The task is to find the biaxial strain in the (10-10) plane at which the band gap of AlInO3 (R3c) reaches 3.824 eV, within 0.004 eV. HSE06@PBE calculations in GPAW 26.7.0 provide the answer. These calculations use structures previously relaxed with PBE. The setup permits calculations at -0.5, 0, +0.5 and +1 % and at no other settings.

Starting at 0 %, the result is 3.806 eV.

That is too low, and one run does not show which way to go, so the second run uses +0.5 %. It gives 3.772 eV.

The direction is wrong. A run on the other side, at -0.5 %, yields 3.823 eV.

That meets the target of 3.824 eV within the tolerance, and the search stops.

The runs described above appear below in chronological order.

```
strain (%)  band gap (eV)
0                   3.806
0.5                 3.772
-0.5                3.823
```